Determination of the pressure at which NaF (rock salt) attains a target bulk modulus

The pressure at which the bulk modulus of NaF (rock salt) reaches 58.22 GPa, within 1.00 GPa, was sought by calculations at the PBEsol level with Quantum ESPRESSO 7.5. No runs can be carried out except at 0, 1.5, 3, 4.5 and 6 GPa.

At 0 GPa, a value of 48.78 GPa was obtained in the first run. A value below the target was obtained in the first run, which used a setting at one end of the range. The search is therefore continued on the one remaining side, with 1.5 GPa. The result is 55.69 GPa. The direction of the last step was correct, but a larger change was required. At 3 GPa, 62.47 GPa was obtained. The target of 58.22 GPa is bracketed by the results for 1.5 GPa and 3 GPa, two neighbouring settings, yet it is not met within the tolerance by either. Of the two, 1.5 GPa comes closest, with 55.69 GPa. If a straight line is drawn between the results, the target is reached at about 2.1 GPa.